**Finding a crystal with a given defect formation energy among point defects in crystals that contain aluminium**

The question was which of 9 point defects in crystals that contain aluminium has a defect formation energy of 1.92 eV, within 0.10 eV. The defect formation energy was calculated with r2SCAN in VASP, for one candidate at a time. Listed below is the maximum shift of a host atom of each candidate, taken from earlier calculations.

| candidate | crystal structure | defect | max. shift of a host atom (Å) |
|---|---|---|---|
| AlRe2B2 | Cmmm | Al vacancy, cell of 24 atoms | 0.100 |
| Al2GaAs2P | P3m1 | P-on-Ga antisite, cell of 24 atoms | 0.082 |
| Hf2AlPt2Sb | I-42d | Hf vacancy, cell of 23 atoms | 0.136 |
| NbAlWC | P-6m2 | W vacancy, cell of 31 atoms | 0.086 |
| GaAlN2 | R3m | Ga-on-Al antisite, cell of 28 atoms | 0.056 |
| Al2Ga3Sb3As2 | R3m | Sb-on-Al antisite (next to 4 Sb), cell of 30 atoms | 0.376 |
| Ti3Al | P6_3/mmc | N interstitial, cell of 25 atoms | 0.053 |
| AlIn2AsP2 | Imm2 | As vacancy, cell of 29 atoms | 0.479 |
| TiAlWC | P-6m2 | W-on-Ti antisite, cell of 32 atoms | 0.021 |

In the search, use was made of earlier results for point defects in crystals that contain aluminium, which show that a higher defect formation energy is mostly found together with a larger maximum shift of a host atom.

1. For the W-on-Ti antisite in TiAlWC, the first candidate, the defect formation energy came out as 1.55 eV.
2. To bring the result up, the Ga-on-Al antisite in GaAlN2 was taken next, as its maximum shift of a host atom of 0.056 Å is larger. It gave 1.97 eV.

The target of 1.92 eV is met within the tolerance, so this crystal is the one that was sought.